# A survey of crystals that contain zinc in search of a wanted longitudinal speed of sound

We want to find, among 10 crystals that contain zinc, one whose longitudinal speed of sound is 3.312 km/s to within 0.100 km/s. Each candidate is calculated in turn with SevenNet-l3i5 in SevenNet 0.13.0.

For each candidate the volume per atom is already known from earlier calculations. These values are collected below.

```
candidate           volume per atom (Å³)
Zn2SiGeP4 (I-4)                   19.971
MgZn4HgO6 (Cm)                    13.291
TiZn2GeO6 (R3)                    10.261
ZnSnAs2 (R3m)                     26.334
ZnGaInTe4 (I-4)                   33.272
MgZn2Cd2HgO6 (Cm)                 14.760
MgZnCdS3 (P3m1)                   23.084
ZnGe2O5 (Cmcm)                    11.194
Li2ZnSiS4 (Pmn2_1)                19.788
Zn2Ge2As3P (C2)                   22.735
```

Since earlier results for crystals that contain zinc show that a larger volume per atom mostly goes with a lower longitudinal speed of sound, this trend serves as a guide in the search.

1. The search opens with Zn2Ge2As3P, whose longitudinal speed of sound is 4.497 km/s.
2. Since the result is too high, we move to ZnSnAs2, whose volume per atom of 26.334 Å³ is larger. Its result is 3.704 km/s.
3. The result is too high. Following the rule of thumb, we pick ZnGaInTe4, which has a larger volume per atom of 33.272 Å³, and obtain 2.977 km/s.

Here the search comes to an end without success. According to the guiding rule and the values computed so far, the wanted crystal should have a volume per atom from 26.334 Å³ to 33.272 Å³, but no untried candidate lies in that range. The nearest result was that of ZnGaInTe4, 2.977 km/s.